Which of 13 crystals of space group P-6m2 that contain magnesium has a bulk modulus of 29.5 GPa, within 7.0 GPa? The candidates were calculated one at a time with PET-OMAD-S in UPET to answer this.

For each candidate, the volume per atom is already known from previous calculations and is shown below.

```
candidate    volume per atom (Å³)
MgCdAsCl                     25.0
CaMg14Ta                     22.4
MgTiAl2N4                    10.8
Mg2AlGaAu4                   17.7
MgBe3                        11.5
LuMg6Sc                      22.9
Li7Mg                        20.2
MgBe7                         9.6
Na8Mg3InPb4                  28.8
Mg7Zn                        21.0
Mg2BrCl3                     26.4
LiMg7                        21.9
MgMoN2                        9.9
```

For crystals of space group P-6m2 that contain magnesium, previous results indicate that the bulk modulus is mostly lower when the volume per atom is larger, and the search made use of this.

The first calculation, for MgTiAl2N4, gives a bulk modulus of 186.8 GPa. The value is too high, which points to a crystal with a larger volume per atom, and Na8Mg3InPb4, whose volume per atom is 28.8 Å³, yields 20.4 GPa. Drawing a straight line through the last two points gives a volume per atom of roughly 27.8 Å³ for the target, and the nearest remaining candidate, Mg2BrCl3 (26.4 Å³), yields 35.9 GPa. This crystal meets the target within the tolerance and ends the search.